Among 8 elemental crystals, one with an estimated Vickers hardness of 8.1 GPa, within 0.1 GPa, is sought. Candidates are calculated one at a time with PBE in GPAW 26.7.0. The table lists the bulk modulus of each candidate, as obtained in earlier calculations.

```
candidate  structure  bulk modulus (GPa)
Si               R-3                  80
Ge          P4_32_12                  52
Si              Cmcm                  77
Si          P6_3/mmc                  89
C            diamond                 435
Si           diamond                  89
Si              C2/m                  81
Ge               R-3                  55
```

Among elemental crystals, those with a higher bulk modulus have mostly had a higher estimated Vickers hardness in earlier results, and the choice of candidates follows this.

The search starts with C, whose estimated Vickers hardness comes out as 78.3 GPa.

Too high. Next is Si (Cmcm), whose bulk modulus is lower at 77 GPa, giving 7.1 GPa.

A straight line through the last two points calls for a bulk modulus of about 82 GPa. Si (C2/m), whose bulk modulus is 81 GPa, comes nearest and gives 8.1 GPa.

The result is within the tolerance, and this crystal is the one sought.